## Tuning the minimum direct gap of Al3GaB2P6 (Cm) by biaxial strain in the (100) plane

This entry determines, by HSE06@PBE calculations in GPAW 26.7.0, the biaxial strain in the (100) plane at which Al3GaB2P6 (Cm) attains a minimum direct gap of 1.42 eV within 0.02 eV. Before these calculations I relaxed the crystal structures with a different method, PBE. Calculations can be done at -4.5, -3, -1.5 and 0 % and at no other settings.

The run at 0 % comes first and gives 1.45 eV.

The first run used a setting at one end of the available range, and its result was too high. Only the settings on one side of it are left, so I run -3 % next. It gives 1.33 eV.

Since -3 % and 0 % bracket the target, I try -1.5 %, which lies between them, and get 1.41 eV.

The result falls inside the tolerance, and I stop the search at this point.